The task is to find which of 9 crystals that contain gallium has a minimum direct gap of 1.52 eV, within 0.03 eV. The minimum direct gap is calculated for one candidate at a time with HSE06@PBE in GPAW. The crystal structures had been relaxed with PBE before these calculations. The following table lists the candidates with their mean atomic masses, which are known beforehand.

```
candidate      structure  mean atomic mass (u)
Al2Ga2InSb5         Imm2                 91.70
Al2GaSb2As            Pm                 73.69
AlGa2N3           P6_3mc                 34.74
GaAlSb2             P3m1                 85.06
GaTlTeSe          P4/mbm                120.17
GaBPN                R3m                 31.38
Ga6P5N              C222                 48.93
GaIn3P4            P-4m2                 67.26
AlGa3In4As2P6         Pm                 64.44
```

Earlier results show that minimum direct gaps of crystals that contain gallium mostly fall as their mean atomic masses rise. The choice of candidates follows this. Starting with AlGa2N3, the result is 3.59 eV. The result exceeds the target. The next candidate has a higher mean atomic mass: Al2Ga2InSb5 (91.70 u), which gives 0.74 eV. A straight line through the last two results puts the target at a mean atomic mass of about 76.11 u. Of the remaining candidates, Al2GaSb2As comes nearest (73.69 u), and it gives 1.05 eV. From a straight line through the two most recent results, the target lies at a mean atomic mass of about 46.38 u. The next run is therefore Ga6P5N (mean atomic mass 48.93 u), giving 1.50 eV. This is the required crystal. The search is complete after four runs.